Finding the biaxial strain in the (100) plane that gives Cd2SnSe3 (I4/mmm) a chosen in-plane stress

Using PBE in VASP, we determine the biaxial strain in the (100) plane at which Cd2SnSe3 (I4/mmm) attains an in-plane stress of −1.115 GPa, to within 0.200 GPa. We compute this quantity only at -2.4, -1.2, +1.2 and +2.4 %.

We start at −2.4 % and obtain −2.254 GPa. With the current value too low, we turn to −1.2 %, because more stretching needs more tensile stress. This run yields −1.095 GPa.

This result lies within the tolerance, and the search ends. By interpolation between the runs, the exact target of −1.115 GPa corresponds to about −1.22 %.